We search 10 crystals that contain cobalt for a minimum direct gap of 1.70 eV, allowing a tolerance of 0.04 eV. Each candidate is treated individually with FLEUR at the PBEsol level. Prior to these calculations, all structures had been relaxed using r2SCAN.

The candidates and their known mean atomic mass are listed as follows.

<table>
<tr><th>candidate</th><th>structure</th><th>mean atomic mass (u)</th></tr>
<tr><td>CaCo2O4</td><td>spinel</td><td>31.71</td></tr>
<tr><td>NaCoO2</td><td>R-3m</td><td>28.48</td></tr>
<tr><td>TiCoBi</td><td>half-Heusler</td><td>105.26</td></tr>
<tr><td>HfCoBi</td><td>half-Heusler</td><td>148.80</td></tr>
<tr><td>CoAsS</td><td>P2_13</td><td>55.30</td></tr>
<tr><td>CaCo2O4</td><td>Pnma</td><td>31.71</td></tr>
<tr><td>CoCuO2</td><td>R-3m</td><td>38.62</td></tr>
<tr><td>LiCoO2</td><td>R-3m</td><td>24.47</td></tr>
<tr><td>ZrCoBi</td><td>half-Heusler</td><td>119.71</td></tr>
<tr><td>CoAsS</td><td>Pca2_1</td><td>55.30</td></tr>
</table>

For crystals that contain cobalt, prior data suggest that the mean atomic mass and the minimum direct gap rise together: a higher mean atomic mass mostly coincides with a larger minimum direct gap. This relation is used to guide the search.

The first candidate is CoAsS (P2_13), with a calculated minimum direct gap of 1.16 eV. With the result too low, ZrCoBi is selected for its higher mean atomic mass (119.71 u). Its calculated value is 1.72 eV. This crystal is therefore the one sought, and the search ends after two runs.